**LiAgTe (half-Heusler): finding the thickness of a film with (110) faces that gives the wanted minimum direct gap**

Question: at which thickness of a film with (110) faces does the minimum direct gap of LiAgTe (half-Heusler) reach 1.435 eV, within 0.004 eV? Calculations with PBE in GPAW are used to find out. Before these calculations, all structures had been relaxed using PBEsol. We can set up runs at 4.6, 6.9, 9.2 and 11.5 Å and at no other setting.

Starting at 9.2 Å, the calculation gives 1.211 eV. The value is below the target. To learn the direction, 6.9 Å is tried next and gives 1.433 eV. That is within the tolerance of the target, so the search stops here.